Here's a search for the strain along [100] under uniaxial stress at which AgW2 (Fmmm) has a uniaxial stress of 3.88 GPa (tolerance 0.40 GPa). All runs are EAM, done in LAMMPS. Runs are limited to -1.5, -0.75, +0.75 and +1.5 %, and no other settings are available.

I started at +0.75 % and got 1.88 GPa. The current value is too low, and more stretching needs more tensile stress. That makes +1.5 % the sensible next step. It gave 3.70 GPa. That's within the tolerance, so the search is done.